A search was made for the strain along the line at right angles to a shortest lattice vector under uniaxial stress that brought the ionisation energy of MgCdCl4 (single layer) to 8.048 eV, within 0.006 eV, using calculations with PBE+D3(BJ) in GPAW. Before these calculations, the structures were relaxed with PBEsol. Only the settings -2, -1, 0, +1 and +2 % were accessible to the calculations.

Starting at 0 %, the calculation gave a value of 8.085 eV. Being too high, the result called for a second run, since one run alone did not indicate the direction. At −1 %, the value was 8.059 eV.

Although the previous step moved towards the target, it fell short, and a run at −2 % followed. The result was 8.030 eV. Between the neighbouring settings −2 % and −1 % the value passed the target of 8.048 eV, yet both results remained outside the tolerance. Setting −1 % gave the closest value, 8.059 eV, and a straight line through the two results reached the target near −1.4 %.